We seek the share of Pd replaced by Pt at which Cs2Pd3Se4 (Fmmm) has a formation energy of -0.8557 eV/atom, within 0.0009 eV/atom. The calculations use r2SCAN in GPAW. Only the following settings can be computed: 0, 33.3, 66.7 and 100 %.

We start at 0 %. The result is -0.8644 eV/atom. An extreme setting was tried first. The value there is too low. Only one direction is left open. Setting 33.3 % is run next. It yields -0.8617 eV/atom. This moved toward the target but did not reach it. The next setting is 66.7 %, beyond the last. It yields -0.8557 eV/atom. This is within the tolerance. The search ends.